For SrVO3 (cubic perovskite), we search for the biaxial strain in the (001) plane that yields a density of 5.380 g/cm³, allowing a deviation of 0.006 g/cm³. Each trial is a calculation with r2SCAN in VASP. For this question we are restricted to runs at -1, -0.5, 0, +0.5 and +1 %.

Starting at −1 %, we obtain 5.502 g/cm³. The result up to this point is too high. It is known that stretching a crystal usually lowers its density, so the setting has to be shifted accordingly, and with −0.5 % the calculation gives 5.471 g/cm³.

A straight line through the last two runs reaches the target at about +0.97 %. The nearest available setting is +1 %, and there the result is 5.378 g/cm³. Since this is within the tolerance, no further runs are needed, and the search ends after three runs.